**Finding the biaxial strain in the (100) plane that gives ZrTiSi2 (P2_1/m) a chosen density**

The question here is at which biaxial strain in the (100) plane the density of ZrTiSi2 (P2_1/m) reaches 4.896 g/cm³, within 0.007 g/cm³. I answered it with PET-OMat-S calculations in UPET. Runs are possible only at the following settings: -1, -0.5, 0, +0.5 and +1 %.

The search begins at 0 %. Here the result is 4.933 g/cm³.

So far the result is too high. Since stretching a crystal usually lowers its density, the next setting should be +0.5 %. The run with +0.5 % gives 4.897 g/cm³. The target of 4.896 g/cm³ is met within the tolerance. The search took two runs.